Among 12 crystals that contain lead, a crystal with a mean nearest-neighbour distance of 2.19 Å, within 0.07 Å, was sought. Candidates were calculated one after another using SCAN in GPAW.

Each candidate is listed below with its mean atomic mass, which was known before the search.

| candidate | structure | mean atomic mass (u) |
|---|---|---|
| Li3Pb | Fm-3m | 57.00 |
| SrPb3 | Cu3Au type | 177.30 |
| LaSnPb2 | P4/mmm | 168.00 |
| CaPb3 | Cu3Au type | 165.42 |
| CsKPbH6O6 | R3 | 32.08 |
| HfPbO3 | cubic perovskite | 86.74 |
| Ga2PbH2 | P-3m1 | 69.73 |
| MgPb2SeS2 | I4/mmm | 96.97 |
| BaPb3 | Cu3Au type | 189.73 |
| TaPbNO2 | P4/mmm | 86.83 |
| SiPb | CsCl type | 117.64 |
| NaPb3 | Cu3Au type | 161.15 |

In earlier results for crystals that contain lead, a larger mean nearest-neighbour distance was mostly found where the mean atomic mass was higher. This trend guided the search.

1. The search began with SrPb3, whose mean nearest-neighbour distance came out as 3.52 Å.
2. Being too high, the value called for a crystal with a lower mean atomic mass. TaPbNO2, at 86.83 u, was chosen and gave 2.18 Å.

This crystal was within the tolerance of the target, and the search ended after two runs.